Biaxial strain in the (010) plane as a control on the density of Si4Ge5Sn (Cm)

The aim is to find the biaxial strain in the (010) plane at which Si4Ge5Sn (Cm) attains a density of 4.054 g/cm³, to within 0.010 g/cm³. Calculations with PBE in GPAW provide the answer. Only the settings 0, +1.2, +2.4 and +3.6 % enter the calculations, so the answer must come from among them.

At 0 %, the first calculation yields 4.212 g/cm³. The current result is too high, and stretching a crystal usually lowers its density. The next run therefore uses +1.2 % and yields 4.134 g/cm³. A straight line through the last two runs reaches the target at about +2.4 %. The nearest available setting is +2.4 %, and it gives 4.058 g/cm³. This meets the target of 4.054 g/cm³ within the tolerance, so no further runs are needed.

The table below lists every run described above, in the order in which it was made.

```
strain (%)  density (g/cm³)
0                     4.212
1.2                   4.134
2.4                   4.058
```